# Which isotropic strain gives AlN (zinc blende) the wanted minimum direct gap

For AlN (zinc blende), we look for the isotropic strain at which the minimum direct gap equals 3.61 eV to within 0.05 eV. Each run uses LDA in the unnamed code. Only the settings -3, -2.5, -2, -1.5, 0, +0.5, +1, +2, +2.5 and +3 % can be computed, and the search is restricted to them.

A first run at +0.5 % yields 4.25 eV. The first value is too high, and one point gives no direction. The run at 0 % returns 4.39 eV. Drawing a straight line through the last two points gives about +2.79 %. The nearest setting we can use, +3 %, yields 3.61 eV. With this, the target is met and the search is complete.